## A screen of crystals that contain lead for a chosen minimum direct gap

Among 13 crystals that contain lead, we searched for one with a minimum direct gap of 0.801 eV, within 0.100 eV, calculating the minimum direct gap with HSE06@PBE in GPAW 26.7.0 for one candidate at a time. Structural relaxation had been performed beforehand with PBE. The mean atomic mass, already known for every candidate, is listed in the following table.

```
candidate,structure,mean atomic mass (u)
Cs2Pb2I3Cl3,P-4m2,117
Pb2SeS,R3m,131
Hg3PbTe2Se2,Pm,153
CaPbTe2,P4/mmm,126
CaZr2PbO6,Pmm2,53
ZnPbTe2,P3m1,132
ZnPbS2,R3m,84
WPbO5,Pc,67
KPb2IO6,Fm-3m,68
CdPbS2,Cm,96
Cs4PbI6,R-3c,136
Sr2HfPbO6,I4/m,66
LaNbPb2O6,Amm2,74
```

For crystals that contain lead, earlier results indicated that the minimum direct gap was mostly smaller when the mean atomic mass was higher. The choice of candidates followed this trend.

1. For WPbO5, calculated first, the minimum direct gap came out as 2.052 eV.
2. The result exceeded the target, so a candidate with a higher mean atomic mass was calculated next. For CdPbS2, with 96 u, the result was 1.925 eV.
3. This result was too high, so a crystal with a higher mean atomic mass was taken next: CaPbTe2, with 126 u, gave 1.430 eV.
4. As the result was too high, ZnPbTe2 followed, with a higher mean atomic mass of 132 u. It gave 1.492 eV.
5. The calculation for ZnPbTe2 departed from the rule of thumb and moved the result away from the target, showing that more than the mean atomic mass mattered. We continued the search. Since the value exceeded the target, the next candidate was chosen with a higher mean atomic mass. The calculation for Hg3PbTe2Se2 (153 u) yielded 0.808 eV.

This crystal was accordingly the one sought, and no further candidates were examined after five runs.